Which strain along [001] under uniaxial stress gives TaP (I4_1md) a density of 10.844 g/cm³? We accept any result within 0.010 g/cm³. To find out, we run Hartree-Fock+SOC calculations in the unnamed plane-wave code. Only the following settings can be chosen for a run: -2, -1, 0, +1 and +2 %.

First we try -1 %. We obtain 10.792 g/cm³. The current value is too low. Here the physics helps, since stretching a crystal usually lowers its density. The next setting is therefore -2 %. It gives 10.850 g/cm³. This result is within the tolerance. No more runs are needed.